At which biaxial strain in the (001) plane does the mean nearest-neighbour distance of CoGe (C2/m) come to 2.362 Å, within 0.001 Å? We answer this with LDA calculations in the unnamed plane-wave code. Calculations are available only at 0, +0.8, +1.6 and +2.4 %.

Starting at 0 %, we obtain 2.342 Å. It is known that stretching a crystal usually moves its atoms apart. As the result was too low, the search moved to +1.6 % and obtained 2.358 Å.

The last step went the right way, yet not far enough. A further run at +2.4 % gives 2.364 Å. Between +1.6 % and +2.4 %, two adjacent settings, the result passes through 2.362 Å without either run falling within the tolerance. The search thus ends without a match. The nearest result, 2.364 Å, belongs to +2.4 %, and interpolation places the target at about +2.13 %.

The following table summarizes all runs in the order in which they were carried out.

| strain (%) | mean nearest-neighbour distance (Å) |
|---|---|
| 0 | 2.342 |
| 1.6 | 2.358 |
| 2.4 | 2.364 |